**Crystals that contain tin: selection by band gap**

The aim was to find which of 12 crystals that contain tin had a band gap of 3.653 eV, within 0.100 eV. The band gap was calculated with HSE06 in VASP 6.6.1 for one candidate at a time. The atomic positions and cell shapes were taken from an earlier relaxation with PBE. The following table gives the mean atomic mass of each candidate, which was known before the search began.

```
candidate	structure	mean atomic mass (u)
Si2Ge2SnC	P3m1	55.4
BaTiSnPbO6	Pm	60.7
SiSn	Pmm2	73.4
Cu4SnBi10	R3m	164.2
Ti2SnPb3O9	P4/mmm	65.3
Hg2Sn2TeSeS2	Pmm2	113.7
SnSiO4	Cmmm	35.1
Mg2SiSnO6	R3	29.1
Si2Sn	Imm2	58.3
Mg2Sn2TeSe2S	Pmmm	75.5
Pd3Sn	Cu3Au type	109.5
RbTlSn2I6	P4/mmm	128.9
```

Earlier work on crystals that contain tin had shown a general tendency for a higher mean atomic mass to accompany a smaller band gap, and the search followed this tendency. The first calculation, for BaTiSnPbO6, yielded 3.534 eV. To raise the result, a candidate with a lower mean atomic mass was selected, namely Si2Sn (58.3 u). It gave 0.848 eV. Contrary to the rule of thumb, the calculation for Si2Sn led away from the target. The mean atomic mass was therefore not a complete guide. Being too low, the result led to the choice of Mg2SiSnO6, a crystal with a lower mean atomic mass of 29.1 u, which yielded 5.074 eV. A linear estimate based on the last two results gave a mean atomic mass of about 38.9 u. The candidate SnSiO4, with 35.1 u, was closest and resulted in 3.630 eV. With this result the search was complete, as the crystal met the target.